### Search over biaxial strain in the (001) plane for a set mean nearest-neighbour distance in LiAl (Fd-3m)

Target: a mean nearest-neighbour distance of 2.7492 Å for LiAl (Fd-3m), within 0.0010 Å. The setting varied is biaxial strain in the (001) plane, and each run uses SevenNet-l3i5 in SevenNet 0.13.0. The available settings are limited to -1.5, -0.75, 0, +0.75 and +1.5 %.

A first run at −0.75 % yields 2.7438 Å.

So far the value is too low. It is known that stretching a crystal usually moves its atoms apart. Accordingly, +0.75 % is tried next and gives 2.7561 Å.

A straight line through the last two runs reaches the target at about −0.09 %. The nearest available setting is 0 %, which gives 2.7497 Å.

This is within the tolerance, so the search ends.